Target: volume per atom of Ge2TeSe (R-3m) equal to 24.492 Å³ ± 0.030 Å³, varying the pressure. Method: PBE, run in GPAW 26.7.0. The set of permitted settings is restricted to 0, 0.5, 1 and 1.5 GPa.

The first run, at 0 GPa, gives 24.707 Å³.

The current result is too high, and pressure lowers the volume per atom. The search therefore moves to 1 GPa. Result: 24.270 Å³.

A straight line through the two most recent runs puts the target at roughly 0.49 GPa. The next run uses 0.5 GPa, the closest possible setting, and yields 24.483 Å³.

The result lies within the tolerance, so the search ends here.